**The share of In replaced by Sc that gives LaInO3 (Pnma) a chosen mean nearest-neighbour distance**

The target is a mean nearest-neighbour distance of 2.190 Å for LaInO3 (Pnma), within 0.003 Å. The setting to vary is share of In replaced by Sc. Each run uses MACE-MPA-0+D3(BJ) in MACE 0.3.16. The settings at which a calculation may be performed are restricted to 0, 25, 50, 75 and 100 %.

A first calculation at 0 % gives 2.214 Å. An end setting was tried first, and the value was too high. The remaining settings all lie on one side of it. Next comes 50 %, which gives 2.164 Å. A linear estimate puts the target near 24 %. The nearest setting available is 25 %. There the result is 2.188 Å. This result is within the tolerance. In total the search used three runs.